We want to find the biaxial strain in the (001) plane at which GaFe2As (P2_1) attains an in-plane stress of -6.555 GPa, to within 0.600 GPa. This is done with a series of calculations using LDA in VASP 6.6.1. For this question we are restricted to runs at -2, -1, +1 and +2 %.

A first calculation at +2 % returns 5.580 GPa. The result up to this point is too high. It is known that more stretching needs more tensile stress, so the setting has to be shifted accordingly, and with -1 % the calculation gives -3.307 GPa. A straight line through the last two runs reaches the target at about -2.1 %. The nearest available setting is -2 %, and there the result is -6.957 GPa. Since this is within the tolerance, no further runs are needed, and the search ends after three runs.

The following table brings together all of these runs and keeps them in the order in which they were made.

\begin{tabular}{lr}
\hline
strain (\%) & in-plane stress (GPa) \\
\hline
2 & 5.580 \\
-1 & -3.307 \\
-2 & -6.957 \\
\hline
\end{tabular}